### Screening crystals of space group P3_221 by mean nearest-neighbour distance

PBE calculations in VASP are run on 11 crystals of space group P3_221, one at a time, until one shows a mean nearest-neighbour distance of 1.452 Å within 0.040 Å.

The following table gives the mean atomic mass, already known, for each candidate.

| candidate | mean atomic mass (u) |
|---|---|
| GeO2 | 34.9 |
| AlAsO4 | 27.7 |
| Se | 79.0 |
| SnO2 | 50.2 |
| InNO4 | 32.1 |
| AlBiO4 | 50.0 |
| AlNO4 | 17.5 |
| AlSbO4 | 35.5 |
| HgSe | 139.8 |
| CdSe | 95.7 |
| GaNO4 | 24.6 |

The choice follows a trend from earlier results for crystals of space group P3_221: where the mean atomic mass is higher, the mean nearest-neighbour distance is mostly larger as well.

1. The first candidate is HgSe, with a mean nearest-neighbour distance of 2.530 Å.
2. The value is too high. Moving to a lower mean atomic mass, we take AlBiO4, whose mean atomic mass is 50.0 u, and obtain 1.817 Å.
3. The last result is above the target, so AlNO4 follows, whose mean atomic mass of 17.5 u is lower. It yields 1.449 Å.

This is the crystal the search was looking for. It took three runs.